Our target is a band gap of 6.434 eV, with a tolerance of 0.200 eV. The candidates are 12 crystals with the spinel structure. We compute their band gaps one by one with HSE06@PBE in GPAW. The geometries used here come from an earlier relaxation with r2SCAN. The following table lists the mean atomic mass of each candidate, which is known beforehand.

```
candidate	mean atomic mass (u)
ZnRh2O4	47.9
In2CdS4	67.2
Ga2CdO4	45.1
Y2CdS4	59.8
Y2CdSe4	86.6
ZnAl2O4	26.2
Na2WO4	42.0
ZnIn2S4	60.5
In2CdO4	58.0
CaY2Se4	76.3
Mg2SiO4	20.1
Lu2CdS4	84.4
```

Earlier results for crystals with the spinel structure show a trend. Those with a higher mean atomic mass mostly have a smaller band gap. We use this to guide the choice. The first candidate is Y2CdSe4. Its band gap comes out as 1.496 eV. This is too low. So we choose a crystal with a lower mean atomic mass: Na2WO4, with 42.0 u. It gives 6.731 eV. The linear estimate gives a mean atomic mass of 44.5 u. The best match left is Ga2CdO4, at 45.1 u. The calculation gives 3.239 eV. Step one is to fix the range. By the search rule and the results so far, the mean atomic mass of the wanted crystal lies between 42.0 u and 45.1 u. Step two is to compare the untried candidates with this range. No candidate falls within it. The closest result stays with Na2WO4, at 6.731 eV.